### Target volume per atom for InCuSe2 (I-42d): search over the biaxial strain in the (100) plane

We search for the biaxial strain in the (100) plane that brings the volume per atom of InCuSe2 (I-42d) to 24.16 Å³ ± 0.02 Å³. All runs use LDA in SIESTA. Only the settings 0, +0.8, +1.6 and +2.4 % can be used.

The search begins at 0 %, which gives 23.96 Å³. The current result is too low. It is known that stretching a crystal usually gives it more volume. This points to +1.6 %, which gives 24.17 Å³. This value is within the tolerance of the target. The search took two runs in total. An interpolation between runs puts the exact value of 24.16 Å³ at about +1.524 %.